# Matching a required bulk modulus within a set of crystals of space group Cm

Our goal is a crystal with a bulk modulus of 136.40 GPa, allowing 5.00 GPa either way. There are 13 crystals of space group Cm to choose from, and each calculation, done with PBEsol in the unnamed code, covers one of them. Earlier calculations give the volume per atom for each candidate, as listed here.

<table>
<tr><th>candidate</th><th>volume per atom (Å³)</th></tr>
<tr><td>GaSb3P4</td><td>21.29</td></tr>
<tr><td>Al2Ga3InAs4N2</td><td>18.74</td></tr>
<tr><td>MgZn3Se4</td><td>23.28</td></tr>
<tr><td>Sn3Pb3TeSe2S3</td><td>26.70</td></tr>
<tr><td>Ga6SbAsP4</td><td>21.74</td></tr>
<tr><td>CaCu2SiSeS3</td><td>19.88</td></tr>
<tr><td>B3SbAsP</td><td>14.10</td></tr>
<tr><td>ZnBe2CdTe2Se2</td><td>23.33</td></tr>
<tr><td>Al3Ga2InAs2P4</td><td>21.91</td></tr>
<tr><td>InAlN2</td><td>12.83</td></tr>
<tr><td>SiGe3Sn2N8</td><td>10.76</td></tr>
<tr><td>MgCd2Hg3S6</td><td>24.64</td></tr>
<tr><td>AlGaInAs3</td><td>24.41</td></tr>
</table>

This trend holds for crystals of space group Cm in earlier results: a larger volume per atom mostly comes with a lower bulk modulus. It helps us decide which candidate to try.

As a first try we take Al2Ga3InAs4N2. The calculated bulk modulus is 92.32 GPa. Since the result is too low, B3SbAsP comes next. Its volume per atom of 14.10 Å³ is smaller. The calculation gives 135.22 GPa. That matches the target of 136.40 GPa, so the search ends with this crystal.